# A worked search: band gap across crystals that contain beryllium

The task is to find which of 8 crystals that contain beryllium has a band gap of 4.925 eV, within 0.200 eV. We shall calculate the band gap with HSE06@PBE in GPAW, taking one candidate after another. Note for beginners: the structures were not relaxed with the same method. That step was done beforehand with PBEsol.

We can make use of the mean atomic mass, which is known for every candidate and given in this table.

\begin{tabular}{lrr}
\hline
candidate & structure & mean atomic mass (u) \\
\hline
Ca2BeN2 & I4/mmm & 23.44 \\
BeCdF4 & Cmmm & 32.90 \\
CsBe2BO3F2 & R32 & 27.53 \\
BeS & wurtzite & 20.54 \\
ZnBeS2 & P3m1 & 34.63 \\
BeCd3O4 & P3m1 & 51.28 \\
BeSiN2 & I-42d & 16.28 \\
MgBeHg2S4 & P3m1 & 70.34 \\
\hline
\end{tabular}

Among crystals that contain beryllium, a higher mean atomic mass has mostly gone with a smaller band gap in earlier results, and this helps us decide what to try next. The search starts with Ca2BeN2, for which we obtain 2.155 eV. We are below the target, so we go to BeSiN2, whose mean atomic mass is lower at 16.28 u. This gives 4.890 eV. This is within the tolerance, so this crystal is the one we were looking for.